At which strain along [001] under uniaxial stress does the density of BaSrNiWO6 (F-43m) come to 6.976 g/cm³, within 0.004 g/cm³? Calculations with PET-OMat-S in UPET 0.3.1 answer the question. For this question, the data set offers runs at -1.6, -0.8, 0, +0.8 and +1.6 % and nowhere else.

A first run at 0 % returns 7.023 g/cm³. The current value is too high, and stretching a crystal usually lowers its density. The search therefore continues with +0.8 %, where it finds 7.000 g/cm³.

A straight line through the last two runs reaches the target at about +1.63 %. The nearest available setting is +1.6 %, which gives 6.978 g/cm³. The search stops at +1.6 %, where the value of 6.978 g/cm³ meets the target of 6.976 g/cm³.

The table below lists every run described above, in the order we made them.

| strain (%) | density (g/cm³) |
|---|---|
| 0 | 7.023 |
| 0.8 | 7.000 |
| 1.6 | 6.978 |